This entry records a search for the biaxial strain in the (001) plane at which GeS2 (Ibam) has a band gap of 2.16 eV, to within 0.01 eV. All runs use r2SCAN+D3(BJ) in VASP 6.6.1. No settings other than -2.4, -1.2, 0, +1.2 and +2.4 % could be computed in this series.

A first calculation was made at 0 %. It gave 2.22 eV. The value exceeds the target, and one run alone does not indicate the direction. A second run at −1.2 % gave 2.16 eV. This result falls within the accepted tolerance around the target of 2.16 eV. No further setting was tested.